# Target electron affinity among films with (11-20) faces

Among 9 films with (11-20) faces, we look for one with an electron affinity of 4.419 eV within 0.030 eV. The electron affinity is calculated for one candidate at a time with SCAN in GPAW. The geometries used here come from an earlier relaxation with r2SCAN.

Earlier calculations provide the band gap for every candidate. The following table collects these values.

```
candidate         crystal structure             film  band gap (eV)
Cd2PCl(11-20)                  P3m1            8.6 Å          1.149
AlGeP(11-20)                   P3m1            9.8 Å          0.548
Al2GaAs3(11-20)                P3m1           10.1 Å          1.078
HgCdTe2(11-20)                 P3m1           11.5 Å          1.060
Al3AsPN(11-20)                 P3m1            7.3 Å          1.688
AlGaBAs3(11-20)                P3m1            9.6 Å          0.854
CdHgTeS(11-20)                 P3m1            4.4 Å          2.024
Si5Sn(11-20)                   P3m1  7.9 Å, H-capped          1.422
Al2GaAsP2(11-20)               P3m1            3.9 Å          2.381
```

Among films with (11-20) faces, a larger band gap mostly goes with a smaller electron affinity. This is known from earlier results. We use it to choose the next candidate.

The first calculation, for HgCdTe2(11-20), gives 4.254 eV.

The result is below the target. A smaller band gap is chosen next: AlGaBAs3(11-20), with 0.854 eV, which gives 4.362 eV.

A linear estimate from the last two results places the target near a band gap of 0.745 eV. The closest remaining candidate is AlGeP(11-20), at 0.548 eV, which gives 4.708 eV.

The search ended without a match after three runs. Based on the results so far and the search rule, the sought crystal should have a band gap between 0.548 eV and 0.854 eV. None of the untried candidates falls in this range. The closest result was that of AlGaBAs3(11-20), with 4.362 eV.